Which of 8 crystals of space group C2/m that contain nitrogen has a band gap of 1.00 eV, within 0.10 eV? We calculate the band gap for one candidate at a time, with r2SCAN in the unnamed plane-wave code. The atom positions and cell shapes come from an earlier relaxation with rVV10. One property is known from the start: the mean atomic mass. The table lists it for every candidate.

| candidate | mean atomic mass (u) |
|---|---|
| B2PN | 16.65 |
| InBN2 | 38.41 |
| BSbN2 | 40.15 |
| ScBN2 | 20.95 |
| AlB3N4 | 14.43 |
| B2SbN | 39.35 |
| B2AsN | 27.64 |
| AlBN2 | 16.45 |

Earlier results for crystals of space group C2/m that contain nitrogen show a pattern. Those with a higher mean atomic mass mostly have a smaller band gap. This guides the choice of the next candidate.

B2AsN comes first. It gives 0.00 eV. To bring the value up, we need a lower mean atomic mass. ScBN2 has 20.95 u and gives 0.00 eV. Too low. AlB3N4 has a lower mean atomic mass, namely 14.43 u, so it comes next. It gives 3.20 eV. A linear estimate points to a mean atomic mass near 18.91 u. The nearest remaining candidate is B2PN, with 16.65 u. Its result is 0.97 eV. So the search has found its crystal. It took four runs.